Here the share of Ga replaced by Al is varied until the band gap of Ga4GeSb2Te (I-42m) comes to 0.58 eV, allowing 0.01 eV either way. Each run is an r2SCAN+D3(BJ) calculation in the unnamed code. The set of settings is fixed at 0, 25, 50, 75 and 100 %, and runs outside that set are not possible.

The first run, at 50 %, gives 1.01 eV. Too high so far. To see which way the value moves, a second run at 75 % is needed, and it gives 1.02 eV.

Since the value moved away from the target, the next run is at 25 %, in the opposite direction. It gives 0.61 eV. That moved in the right direction but not far enough. Going further, to 0 %, gives 0.58 eV. That falls within the tolerance around the target, which ends the search.